We want the strain along [001] under uniaxial stress at which BaSnO3 (cubic perovskite) has a volume per atom of 14.022 Å³. A deviation of up to 0.010 Å³ is acceptable. The calculations use r2SCAN in the unnamed code. Runs are available only at -1, 0, +1 and +2 %.

At 0 %, the first run yields 14.102 Å³. At this point the value is too high. A known fact helps here: stretching a crystal usually gives it more volume. It points the search toward -1 %. The value for -1 % is 14.029 Å³. That result is close enough to the target of 14.022 Å³. The search stops here.